The search covers 11 crystals of space group R3m. For each candidate, VASP 6.6.1 calculates the volume per atom with PBE+U. The target is 13.3 Å³, with a tolerance of 0.2 Å³.

For all candidates, the mean atomic mass is known in advance. It is listed in the following table.

```
candidate      mean atomic mass (u)
Ca4V3MnO13                       27
Gd3Dy10Cu7Rh4                   123
KMn11O17                         32
Cr3AsO7                          31
V3CrPb4O13                       59
MnPb2Sb6O18                      55
LiAl2Co3O8                       26
Ba2SrV2O8                        46
ZnFe4CuO8                        34
LiFe2Ni3O8                       30
V2MnCoP2                         46
```

In earlier results for crystals of space group R3m, the mean atomic mass and the volume per atom mostly rise together. Candidates with a higher mean atomic mass are therefore expected to have a larger volume per atom. This guides the choice. V2MnCoP2 is calculated first. It gives 12.9 Å³. The value falls short of the target. A crystal with a higher mean atomic mass is chosen next: MnPb2Sb6O18, at 55 u. It gives 13.2 Å³. This crystal is the one that was looked for. The search ends here.